Which biaxial strain in the (100) plane gives YScIn2N4 (Cm) a strain normal to the plane of 1.101 %, within 0.100 %? Runs with r2SCAN in VASP settle it. Runs are possible only at the following settings: -2, -1, +1 and +2 %.

First run: +1 %, result -0.516 %. -1 % comes next, because a crystal that is stretched in a plane usually gets thinner across it and the value so far is too low. It gives 0.519 %. A straight line through the last two runs reaches the target at about -2.1 %. The nearest available setting is -2 %, which gives 1.043 %. Close enough to the target. Search finished after three runs.